## Finding the biaxial strain in the (001) plane that gives Ir (fcc) the wanted volume per atom

This search concerns Ir (fcc). We want the biaxial strain in the (001) plane at which its volume per atom is 14.425 Å³, within 0.050 Å³. All runs use MEAM in LAMMPS. The available settings are -3, -1.5, 0, +1.5 and +3 %. No other values can be used.

The first run is at 0 %. It gives 14.156 Å³. With +3 % we get 14.635 Å³. We chose this setting because the last value was too low and stretching a crystal usually gives it more volume. From the last two runs, a straight line points to about +1.7 %. We use +1.5 %, the nearest available setting. The result is 14.397 Å³. This is close enough to 14.425 Å³. We stop after three runs.